The question is at which biaxial strain in the (110) plane the density of Zr3VC4 (Pm-3m) reaches 6.235 g/cm³, within 0.020 g/cm³. I answered it with PET-OMat-S calculations in UPET. The only settings I can do runs at are -2, -1, 0, +1 and +2 %.

I started at 0 % and got 6.380 g/cm³. So far the value is too high. We know that stretching a crystal usually lowers its density, so the next setting I tried was +1 %. It gave 6.289 g/cm³. Fitting a straight line to the last two points puts the target near +1.6 %, so I ran the closest available setting, +2 %, and got 6.196 g/cm³. Neither +1 % nor +2 % is within the tolerance, although 6.235 g/cm³ lies between their results and there is no setting in between. +2 % is the closest, giving 6.196 g/cm³. Linear interpolation gives about +1.6 % for the target.